# Which of the crystals that contain magnesium meets a target band gap

Among 9 crystals that contain magnesium, one with a band gap of 1.806 eV within 0.100 eV is the goal. We compute the band gap candidate by candidate with HSE06 in VASP 6.6.1. The structures we use had previously been relaxed with a different method, PBE.

Each candidate's mean atomic mass is known in advance, as the following table shows.

| candidate | mean atomic mass (u) |
|---|---|
| MgS (P6_3mc) | 28.2 |
| Mg3SbAs (Pmm2) | 53.9 |
| LaMg2TaO6 (C2/m) | 46.4 |
| MgSc2SiO6 (P-6m2) | 23.8 |
| BaMg2AsP (P4mm) | 58.4 |
| KMgF3 (cubic perovskite) | 24.1 |
| Sr3MgNb2O9 (P-3m1) | 41.1 |
| RbKMg4As2S2 (C222) | 43.6 |
| MgHgS2 (R3m) | 72.3 |

Earlier results indicate that, within crystals that contain magnesium, the band gap is mostly smaller where the mean atomic mass is higher. This trend guides the selection. The search starts with MgS, whose band gap comes out at 4.450 eV. Too high, so we pick a crystal with a higher mean atomic mass. The choice is LaMg2TaO6, at 46.4 u, which gives 4.544 eV. The calculation for LaMg2TaO6 departs from the target instead of approaching it. Other factors besides the mean atomic mass clearly play a part, and the search proceeds. To bring the result down, the next candidate is BaMg2AsP, whose mean atomic mass of 58.4 u is higher. It gives 1.792 eV. This matches the target of 1.806 eV, and the search stops after three runs.